Search over pressure for the wanted lattice parameter a of Na2O (antifluorite)

We want the pressure at which the lattice parameter a of Na2O (antifluorite) comes to 5.5434 Å, give or take 0.0100 Å, and we are finding it with PBEsol in Quantum ESPRESSO 7.5. The available settings are 0, 2.5, 5 and 7.5 GPa, and nothing in between can be run.

First up is the run at 5 GPa, which gives 5.3847 Å. So far the result is too low. Since pressure usually shortens the lattice parameters, we moved to 0 GPa next, and that gave 5.5398 Å. That result falls inside the tolerance, which completes the search.